### Crystals of space group Pca2_1: finding a crystal by its shear modulus

Which of these 10 crystals of space group Pca2_1 reaches a shear modulus of 36.38 GPa? A miss of up to 2.00 GPa is allowed. We compute the shear modulus of one candidate after another, using MACE-MPA-0 in MACE. From earlier calculations we have the formation energy of all candidates. The table lists them.

| candidate | formation energy (eV/atom) |
|---|---|
| TiNbO4 | -2.898 |
| ZnSnO3 | -1.644 |
| LiGeNO | -1.265 |
| HfO2 | -3.709 |
| NiAsP | -0.291 |
| CdSnO3 | -1.491 |
| ZnAlNO | -1.561 |
| CuSnO3 | -1.241 |
| PdPtTe4 | -0.323 |
| LiSnNO | -0.984 |

Earlier results for crystals of space group Pca2_1 show a pattern. Those with a higher formation energy mostly have a lower shear modulus. This guides our choice.

We begin with PdPtTe4. It gives 24.31 GPa. The value falls short. We choose LiSnNO next, since its formation energy, -0.984 eV/atom, is lower. It gives 36.35 GPa. That is the crystal we wanted. It took two runs.